# Tuning the strain along [100] under uniaxial stress to reach a chosen volume per atom for Mn2CuIr (Pmmm)

Task: find the strain along [100] under uniaxial stress that gave Mn2CuIr (Pmmm) a volume per atom of 13.017 Å³, to within 0.020 Å³. The calculations were done with PBE in GPAW. Only -2.4, -1.2, 0, +1.2 and +2.4 % were open to calculation, so the answer had to be chosen from among these values.

We began at 0 % and obtained 13.115 Å³. At this stage the value was too high. It is known that stretching a crystal usually gives it more volume. The search therefore continued with -1.2 %, and the result was 13.024 Å³. The value was within the tolerance of the target, which ended the search.